**The formation energy of crystals of space group C2/m and the search for a target value**

This section identifies which of 15 crystals of space group C2/m has a formation energy of -2.7325 eV/atom, within 0.1000 eV/atom. We calculated candidates one by one with PBEsol in Quantum ESPRESSO 7.5.

The table lists the mean atomic mass of each candidate, which was already known.

| candidate | mean atomic mass (u) |
|---|---|
| TiTa2Nb2N5 | 66.56 |
| W6C5 | 105.74 |
| AlIn3Cu4O8 | 47.10 |
| Cu2P2Se7 | 67.44 |
| Sc3InN4 | 38.21 |
| Ti2SiGe | 49.11 |
| In2Au | 142.20 |
| TiNb2VO8 | 34.38 |
| Hf5SnN6 | 91.27 |
| ZrHf4O10 | 64.34 |
| MgZn3W4N8 | 66.74 |
| Ni3Pt2 | 113.25 |
| ScBiN2 | 70.49 |
| ZrVNi4 | 62.82 |
| Ta6CN2 | 125.08 |

Among crystals of space group C2/m, a higher mean atomic mass mostly goes with a higher formation energy, according to earlier results. This trend guided the search.

We began with Ti2SiGe, which gives -0.5844 eV/atom.

The result exceeds the target. TiNb2VO8, with its lower mean atomic mass of 34.38 u, gives -2.7322 eV/atom.

Its value matches -2.7325 eV/atom within the tolerance, so this crystal is the one we looked for.